## Matching a wanted net spin moment per atom outside the frozen 4f shells within a set of crystals that contain cobalt

Which of 13 crystals that contain cobalt has a net spin moment per atom outside the frozen 4f shells of 0.436 μB, within 0.040 μB? We calculate the net spin moment per atom outside the frozen 4f shells for one candidate at a time, with PBE in VASP. The table shows the volume per atom for each candidate. These values come from earlier calculations.

```
candidate              volume per atom (Å³)
HoMn16Co12 (I-43m)                    11.45
PrEr2Co2Ge2 (Pbcm)                    19.91
Ho2Co3Si10 (P4/mbm)                   14.86
Sm2TlCo12Sn11 (P-6m2)                 16.87
Pr3CoGe3 (C2/m)                       23.28
Dy2In3Co2 (Pnma)                      20.59
Pr2Cr2Co15 (C2/m)                     13.02
Nd3Al6Fe2Co (R-3m)                    18.59
Tm6InCo2 (Immm)                       24.07
Er2Co17B3 (R-3m)                      11.79
SmFeCo3B (P6/mmm)                     12.75
ErTiFe8Co3 (Imm2)                     12.76
NdFe2Co2Ge2 (Pnnm)                    15.14
```

Among crystals that contain cobalt, a larger volume per atom mostly goes with a smaller net spin moment per atom outside the frozen 4f shells. Earlier results show this. It guides our choice. The search begins with NdFe2Co2Ge2, which gives 0.972 μB. The result is too high. A crystal with a larger volume per atom should help. We choose PrEr2Co2Ge2, at 19.91 Å³, and get 0.000 μB. Linear estimate puts the volume per atom at about 17.77 Å³, so Nd3Al6Fe2Co (18.59 Å³) is next. It gives 0.416 μB. So this is the crystal we were looking for.